# Search for a target effective hole mass among crystals that contain selenium

Using PBEsol in FLEUR, I went through 11 crystals that contain selenium one at a time to find one with an effective hole mass of 0.515 mₑ, allowing 0.020 mₑ. I used structures that had been relaxed beforehand with PBE.

Values of minimum direct gap for all candidates were available from earlier calculations, as follows:

\begin{tabular}{lrr}
\hline
candidate & structure & minimum direct gap (eV) \\
\hline
Pb4Te2SeS & Pmm2 & 0.4 \\
MgZnSe2 & P-4m2 & 1.6 \\
Zn2CdSe3 & P3m1 & 0.6 \\
Pb3SeS2 & I4/mmm & 0.3 \\
NaBiSeS & I4\_1md & 0.8 \\
Sc2GeSe4 & I-4m2 & 0.7 \\
CdSe & wurtzite & 0.4 \\
NaLuSeS & I4\_1md & 1.9 \\
Li2Se & antifluorite & 3.2 \\
Pb2SeS & Pmm2 & 0.4 \\
ZnSe & wurtzite & 1.1 \\
\hline
\end{tabular}

Earlier results for crystals that contain selenium showed that those with a larger minimum direct gap mostly had a larger effective hole mass, so I used that to guide the choice.

I started with Pb4Te2SeS, which gave 0.123 mₑ. The result was below the target, so the next candidate needed a larger minimum direct gap. I chose NaLuSeS (1.9 eV), which gave 0.508 mₑ. That matched the target of 0.515 mₑ within the tolerance, which made this crystal the answer.